## Finding the biaxial strain in the (0001) plane that gives GaAs (wurtzite) a chosen volume per atom

At which biaxial strain in the (0001) plane does the volume per atom of GaAs (wurtzite) reach 23.106 Å³, within 0.100 Å³? We answer this with MACE-MPA-0 calculations in MACE. We can run the calculation only at -3, -1.5, 0, +1.5 and +3 %.

A first calculation at 0 % returns 23.703 Å³.

So far the value is too high. Given that stretching a crystal usually gives it more volume, the search turns to -3 %, where the calculation yields 22.658 Å³.

The last two runs, joined by a straight line, point to roughly -1.7 %. We choose -1.5 %, the nearest available setting, and find 23.169 Å³.

With this value inside the tolerance, the search stops. It takes three runs in all.